To find which of 14 crystals that contain vanadium reaches a longitudinal speed of sound of 6.38 km/s within 0.08 km/s, the longitudinal speed of sound is calculated for one candidate after another with SevenNet-0 in SevenNet. Each candidate's mean atomic mass is available in advance, as listed here.

```
candidate           mean atomic mass (u)
V3MoO8 (Cm)                         31.4
ZrHfVO6 (P3m1)                      46.3
Ti2Ta2NbVC6 (Amm2)                  56.1
HfVMoC2 (R3m)                       69.9
TaVCN (R-3m)                        64.5
Nb5VPt2 (P-4m2)                    113.2
TaVSi2Ge2 (C2)                      72.2
V2CrWN4 (P-3m1)                     49.2
VMnAlB2 (Amm2)                      30.9
TaNbV2O10 (P4)                      38.3
ZrVSi4 (P2/c)                       42.4
TiV2CN2 (P-6m2)                     31.6
Hf3VC4 (Pm-3m)                      79.3
Nb2V3Mo (R-3m)                      72.4
```

Trend from earlier results, limited to crystals that contain vanadium: higher mean atomic mass, mostly lower longitudinal speed of sound. Candidates are picked accordingly.

First calculated: Ti2Ta2NbVC6, at 7.33 km/s.

The result exceeds the target. Next is a crystal with a higher mean atomic mass, Hf3VC4 (79.3 u), which gives 6.39 km/s.

This crystal meets the criterion, so no further candidates are checked.